Using UPET with PET-MAD-S 1.6+D3(BJ), runs at several settings were made to find the biaxial strain in the (0001) plane at which the volume per atom of CdS (wurtzite) is 24.59 Å³, within 0.03 Å³. Only the settings -2.4, -1.6, -0.8 and 0 % were available for the runs.

Starting at 0 %, the calculation returns 24.97 Å³. It is known that stretching a crystal usually gives it more volume. As the current value was too high, this pointed towards -1.6 %, and that run returned 24.59 Å³. As this falls within the allowed deviation from 24.59 Å³, the search stopped here, having taken two runs in total.